Finding a given Drude plasma energy among crystals of two elements

Goal: a Drude plasma energy of 3.88 eV, within 0.10 eV, among 9 crystals of two elements. Method BEEF-vdW, program VASP, one crystal per run. From earlier calculations, Fermi velocity is already available for each candidate:

```
candidate,structure,mean Fermi velocity (×10⁵ m/s)
Nb2Ru,I4/mmm,3.85
VW,CsCl type,5.52
Zr2N,CdI2 type,2.49
Hf2N,CdI2 type,3.03
Au3Pt,Cu3Au type,6.77
Cu2Ir,CdI2 type,4.00
VMo,CsCl type,6.44
Ti2N,CdI2 type,2.06
Pd3Pt,Cu3Au type,2.42
```

Guide for the search: in earlier results for crystals of two elements, Drude plasma energy mostly rises with Fermi velocity, a higher Fermi velocity going with a higher Drude plasma energy.

Cu2Ir first. Result 6.51 eV. Too high, so the search moves to a lower Fermi velocity. Pd3Pt, with 2.42 ×10⁵ m/s, gives 6.53 eV. Against the heuristic: Pd3Pt is further from the target. Fermi velocity is not all that counts. Continuing. To bring the value down, the next candidate has a lower Fermi velocity: Ti2N (2.06 ×10⁵ m/s). The result is 3.83 eV. This crystal fits. No further candidates checked.